The number of layers at which the minimum direct gap of MoSeS (Cm) reaches 1.96 eV, within 0.02 eV, was sought by calculations at the HSE06@PBE level with GPAW 26.7.0. The calculations were based on structures relaxed in advance with PBE+D3(BJ). For this search, computations are limited to the settings 1, 2, 3 and 5 layers.

The search was started at 3 layers. The result was 1.86 eV. With the value below the target and only one run available, a second point was required. At 5 layers, 1.71 eV was obtained.

The last step led away from the target. Accordingly, the next calculation was performed at 1 layer, on the other side, yielding 2.17 eV. As the results at 1 layer and 3 layers enclose the target, a run at 2 layers was carried out next. The result was 1.97 eV. This lies within the tolerance, and the search is ended.